### Which biaxial strain in the (110) plane gives BP (zinc blende) the required volume per atom

PBEsol calculations in VASP 6.6.1 locate the biaxial strain in the (110) plane that gives BP (zinc blende) a volume per atom of 11.77 Å³, within 0.03 Å³. The setup permits calculations at -0.75, 0, +0.75 and +1.5 % and at no other settings.

We start at 0 % and obtain 11.55 Å³. The current result is too low, and stretching a crystal usually gives it more volume. The search therefore tries +0.75 % next and obtains 11.70 Å³.

The step helps but does not reach the target. The next run, at +1.5 %, gives 11.86 Å³. No setting meets the tolerance. The target of 11.77 Å³ lies between the results for the neighbouring settings +0.75 % and +1.5 %, but neither result comes close enough. The nearer one is +0.75 %, with 11.70 Å³, and a straight line between the two results reaches the target at about +1.08 %.